The question is which biaxial strain in the (001) plane gives MnCoNi6 (C2/m) an in-plane stress of -3.40 GPa, within 0.30 GPa. It was answered by calculations with MACE-MPA-0 in MACE 0.3.16. Bear in mind that we can only look at -1, -0.5, +0.5 and +1 %, since those are the settings for which runs can be done here.

The first run, at -0.5 %, gives -1.59 GPa. The value so far is too high. Since more stretching needs more tensile stress, the next setting to try is -1 %, which gives -3.28 GPa. That is close enough to the target of -3.40 GPa, and the search ends.